Among 14 crystals of the NiAs type, one with a Young's modulus of 464.3 GPa is sought. The tolerance is 20.0 GPa. Candidates are calculated one after the other with PBEsol in VASP.

For each candidate, the mean nearest-neighbour distance is known from previous calculations. The table collects these values.

```
candidate  mean nearest-neighbour distance (Å)
AlN                                     2.0381
InN                                     2.3494
AlRh                                    2.5593
TaC                                     2.2639
ZrS                                     2.6145
NiSi                                    2.3334
BeSe                                    2.4379
NbS                                     2.4991
InAs                                    2.8431
InSn                                    3.0596
TiO                                     2.1357
TiS                                     2.4493
MgS                                     2.5940
CoBi                                    2.6363
```

Earlier results cover crystals of the NiAs type. In them, a lower Young's modulus usually accompanies a larger mean nearest-neighbour distance. That trend guides which candidate comes next.

The opening candidate is ZrS, with a result of 228.4 GPa. The result is too low. Next comes TiO, with a smaller mean nearest-neighbour distance of 2.1357 Å. Its value is 430.4 GPa. Linear estimate: the target lies at a mean nearest-neighbour distance of about 2.0553 Å. Among those left, AlN is closest, with 2.0381 Å. It gives 454.7 GPa. The match is found. The search ends here, after three runs.